## Which share of Zr replaced by Hf gives the wanted Young's modulus for ZrWN2 (P-6)

The task is to find the share of Zr replaced by Hf at which the Young's modulus of ZrWN2 (P-6) reaches 140.2 GPa, within 0.8 GPa. Calculations with MACE-MPA-0 in MACE answer it. Only 0, 33.3, 66.7 and 100 % can be used. Other settings are not available for runs.

A first calculation at 33.3 % gives 156.6 GPa. The value is above the target. One run does not show which way to go. So a second run is made at 100 %, giving 139.8 GPa. The target is met. The search ends here, after two runs.